Selection of a crystal by formation energy from crystals that contain lead

Which of 10 crystals that contain lead comes to a formation energy of -0.38 eV/atom, within 0.07 eV/atom, was determined through successive SCAN calculations in VASP, one candidate per run.

Earlier calculations give the mean nearest-neighbour distance for each candidate, as shown below.

| candidate | mean nearest-neighbour distance (Å) |
|---|---|
| Na2PbO2 (C2/c) | 2.19 |
| Li2PbO2 (C2/c) | 1.91 |
| GePb (P-3m1) | 2.66 |
| Pb2SbI (P3m1) | 3.14 |
| CaHfPb2O6 (P4mm) | 2.14 |
| SiSnPbC (Pmn2_1) | 2.30 |
| Si3GeSnPb3 (Cm) | 2.56 |
| PbS2 (I4/mcm) | 2.41 |
| PbTe (NiAs type) | 3.27 |
| Cu2PbO2 (C2/c) | 1.93 |

Earlier results for crystals that contain lead show that those with a larger mean nearest-neighbour distance mostly have a higher formation energy, and this trend guided the choice. Starting with Si3GeSnPb3, the calculation gives a formation energy of 0.31 eV/atom. Too high a value calls for a smaller mean nearest-neighbour distance, so Na2PbO2, with 2.19 Å, follows and gives -1.35 eV/atom. Drawing a straight line through the last two points suggests a mean nearest-neighbour distance of roughly 2.41 Å, and PbS2, at 2.41 Å, is the closest candidate left. Its value is -0.39 eV/atom. This crystal is therefore the one that was sought, and the search ended there.